Which of 15 crystals that contain hafnium has an elastic constant C13 of 155.8 GPa, within 3.0 GPa? The elastic constant C13 is calculated for one candidate at a time with r2SCAN in the unnamed plane-wave code.

The table lists the mean nearest-neighbour distance of every candidate, taken from earlier calculations.

\begin{tabular}{lrr}
\hline
candidate & structure & mean nearest-neighbour distance (Å) \\
\hline
ZrHfAsC & P4/mmm & 2.5472 \\
Hf2TiC3 & P-3m1 & 2.2605 \\
HfSnO4 & P-42\_1m & 2.0680 \\
Ba3Hf2SnO9 & P4/mmm & 2.2460 \\
HfTaGe & I4/mmm & 2.7519 \\
HfZn2Ga & P4/mmm & 2.7969 \\
CaMgHf2P4 & P4/mmm & 2.6669 \\
HfNbSi2 & R-3m & 2.6004 \\
Hf2CO & P-3m1 & 2.2712 \\
HfTi2NbN4 & P-6m2 & 2.1654 \\
Hf2C & CdI2 type & 2.2737 \\
HfTi2CN2 & I4/mmm & 2.1215 \\
Ba2ZrHfO6 & P4/mmm & 2.2649 \\
Zr2HfTiN4 & P4/mmm & 2.2505 \\
ZrHfN2 & P-6m2 & 2.2740 \\
\hline
\end{tabular}

Earlier results for crystals that contain hafnium show that those with a larger mean nearest-neighbour distance mostly have a lower elastic constant C13. This guides the choice.

1. Run 1 is HfTaGe. Its elastic constant C13 is 97.1 GPa.
2. The value is below the target, so ZrHfN2 comes next. Its mean nearest-neighbour distance, 2.2740 Å, is smaller, and its result is 123.6 GPa.
3. The result falls short of the target. Next is a crystal with a smaller mean nearest-neighbour distance, HfSnO4 (2.0680 Å), which gives 156.9 GPa.

This is the crystal that was looked for, after three runs.